Search among 12 crystals of four elements for a minimum direct gap of 4.335 eV (tolerance 0.200 eV). Each candidate run separately, PBE0@PBE in GPAW 26.7.0. Input structures: relaxed with PBE.

Candidates with their known mean atomic mass:

```
candidate,structure,mean atomic mass (u)
Li2TaNbO6,R-3,38
Zr2HfGeS8,P-42m,58
SiGe3Sn2N8,Pm,43
MgZnGe2O4,Pm,37
Al2Tl2SO3,R-3m,68
Rb2YAuCl6,Fm-3m,67
YAl4GaN6,Cm,29
Ba3SrNb2O9,P6_3/mmc,55
Li6MoSiO8,Pm,18
ZnCd2HgSe4,Cm,101
Li2HIO,Pnma,32
BeCd3Te2Se2,P3m1,95
```

Earlier results for crystals of four elements show that a higher mean atomic mass mostly goes with a smaller minimum direct gap. This guides the choice of candidates here.

Began with Al2Tl2SO3, which gives 3.734 eV. Below target, so lower mean atomic mass next: Zr2HfGeS8, mean atomic mass 58 u, gives 2.642 eV. Against the heuristic: Zr2HfGeS8 is further from the target. Mean atomic mass is not all that counts. Continuing. To bring the result up, YAl4GaN6 is calculated next, with a lower mean atomic mass of 29 u. It gives 4.791 eV. From the last two results, linearly, target at mean atomic mass ≈ 35 u. MgZnGe2O4 comes closest with 37 u and gives 4.267 eV. Result for MgZnGe2O4: 4.267 eV. Within tolerance. Search ends.